Task: determine the biaxial strain in the (001) plane for which the maximum zone-centre phonon frequency without LO shift of Sr2ScTaO6 (C2/c) equals 784 cm⁻¹ to within 1 cm⁻¹, using MACE-MPA-0 calculations in MACE 0.3.16. Only 0, +0.5, +1 and +1.5 % may be used as settings for the runs.

A first calculation at 0 % yields 790 cm⁻¹. The first run, at the outermost setting, gave a value that is too high. With that, the search can only move in one direction. Next comes +0.5 %, with a result of 784 cm⁻¹. This is within the tolerance of the target, so the search ends here.